## Finding the share of O replaced by Se that gives CaGe2O5 (P-1) a target maximum gap near the Fermi level

The task is to find the share of O replaced by Se that gives CaGe2O5 (P-1) a maximum gap near the Fermi level of 2.718 eV, to within 0.050 eV. The runs use AM05 in Quantum ESPRESSO. All structures were taken after a relaxation with HSE06. Calculations are available only at the following settings: 0, 3.33, 5 and 10 %.

Starting at 5 %, the run gives 2.217 eV. This is too low, and one run does not show which way to go. A second run at 3.33 % gives 2.232 eV. Continuing in the same direction, the run at 0 % yields 2.753 eV. Here the result meets the tolerance, and the search ends.

The table below lists every run described above, in the order in which it was made.

```
share replaced (%)  max. gap near the Fermi level (eV)
5                                                2.217
3.33                                             2.232
0                                                2.753
```